I want to find which of 13 crystals that contain strontium has a formation energy of -0.8347 eV/atom, within 0.1000 eV/atom. I calculate the formation energy for one candidate at a time with PBE in SIESTA. The volume per atom for every candidate is known from previous runs. Here they are:

| candidate | structure | volume per atom (Å³) |
|---|---|---|
| SrS | rock salt | 28.06 |
| SrZrAu2Se4 | Imm2 | 27.68 |
| Sr2Ca2Sb2O | Imm2 | 28.78 |
| BaSr2Ca3Hg4 | Pm | 32.40 |
| Sr2RuS2O2 | I4/mmm | 17.93 |
| BaSrBi2Sb2 | Cm | 37.49 |
| Sr2ZrHfO6 | I4/m | 14.12 |
| SrNi2As2 | I4/mmm | 18.61 |
| Sr3Zr2HfO9 | P4/mmm | 14.50 |
| SrPd2As2 | I4/mmm | 20.74 |
| SrCoSeO2 | P4/mmm | 16.04 |
| SrNb2PbO6 | P4/mmm | 13.57 |
| BaSr2Ru3O9 | P4/mmm | 12.75 |

For crystals that contain strontium, earlier results suggest that when the volume per atom is larger, the formation energy is mostly higher as well. That guides my next pick. Starting with Sr2RuS2O2, I get a formation energy of -1.8510 eV/atom. Below target. Next candidate: SrZrAu2Se4, volume per atom 27.68 Å³, which is larger. It gives -0.8085 eV/atom. This is within tolerance, so the search ends here after two runs.